The density of Zr2N (rutile) as a function of biaxial strain in the (001) plane: locating a target value

At what biaxial strain in the (001) plane does the density of Zr2N (rutile) reach 7.21 g/cm³, to within 0.02 g/cm³? We answer this with PBEsol calculations in VASP. Calculations are available only at -4.5, -3, -1.5 and 0 %, so the answer has to be one of these settings.

At 0 %, the starting point, the result is 6.91 g/cm³. With the value too low, the relevant fact is that stretching a crystal usually lowers its density. Accordingly the next run uses −1.5 %, giving 7.05 g/cm³. Drawing a straight line through the last two results, we expect the target near −3.2 %. We therefore run at −3 %, the closest available setting, and obtain 7.20 g/cm³. Since this is within the tolerance of the target value, the search is complete after three runs.